Finding the biaxial strain in the (0001) plane at which Hg2SeS (P3m1) reaches a given mean nearest-neighbour distance

Calculations with SevenNet-0 in SevenNet 0.13.0 are used to find a biaxial strain in the (0001) plane for Hg2SeS (P3m1). At that setting, the mean nearest-neighbour distance should equal 2.6028 Å within 0.0010 Å. Only the settings -3, -2, -1 and 0 % can be computed. Values between them are not available.

A first calculation at −1 % yields 2.6213 Å. So far the result is too high. It is known that stretching a crystal usually moves its atoms apart. The search therefore moves to −2 %. The value there is 2.6121 Å. Drawing a straight line through the last two points, we expect the target near −3.0 %. The run at −3 %, the nearest setting, gives 2.6033 Å. This lies within the tolerance of the target, so the search ends.